Among 12 crystals that contain copper, we look for a Young's modulus of 81 GPa. Anything within 5 GPa will do. The Young's modulus comes from PET-OMat-S calculations in UPET, done for one candidate after another. From earlier calculations, we have the following values of volume per atom.

```json
[
  {"candidate": "Ba2CuMoSe6 (I4/m)", "volume per atom (Å³)": 26.7},
  {"candidate": "Ti2Al6CuPt3 (Cmmm)", "volume per atom (Å³)": 14.9},
  {"candidate": "Mg2AlCuS4 (I-42m)", "volume per atom (Å³)": 20.8},
  {"candidate": "CrCuAsBr (R3m)", "volume per atom (Å³)": 20.7},
  {"candidate": "Al3Cu2Ag (P4/mmm)", "volume per atom (Å³)": 14.5},
  {"candidate": "VAlCoCu (P4mm)", "volume per atom (Å³)": 12.4},
  {"candidate": "Mg2Cu2SnSb (P-4m2)", "volume per atom (Å³)": 20.1},
  {"candidate": "CoNiCu2 (I-4m2)", "volume per atom (Å³)": 11.3},
  {"candidate": "Cu7Rh (Fm-3m)", "volume per atom (Å³)": 12.2},
  {"candidate": "Co2CuAuSn2 (P-3m1)", "volume per atom (Å³)": 15.4},
  {"candidate": "Cu3Ag (Cu3Au type)", "volume per atom (Å³)": 13.3},
  {"candidate": "In3NiCu (P3m1)", "volume per atom (Å³)": 18.9}
]
```

For crystals that contain copper, past results show a trend. When the volume per atom is larger, the Young's modulus is mostly lower. We let this guide the search. We begin with Mg2AlCuS4. Its calculated Young's modulus is 68 GPa. To bring the value up, the next candidate has a smaller volume per atom: In3NiCu (18.9 Å³). The result is 83 GPa. This crystal meets the target, 81 GPa, and we stop after two runs.